At what share of O replaced by N does the lattice parameter a of TaNbO5 (Pm) reach 3.853 Å, within 0.002 Å? Calculations with PBEsol in Quantum ESPRESSO 7.5 answer this. Each run must use one of the listed settings. These are 0, 5, 10 and 20 %.

The search begins at 10 %, with a result of 3.865 Å. That is too high. One run does not show which way to go. So a second run follows at 20 %. It gives 3.887 Å. The linear estimate from the last two runs is 4.5 %. Nearest to that is 5 %, which gives 3.854 Å. It meets the tolerance. In total the search took three runs.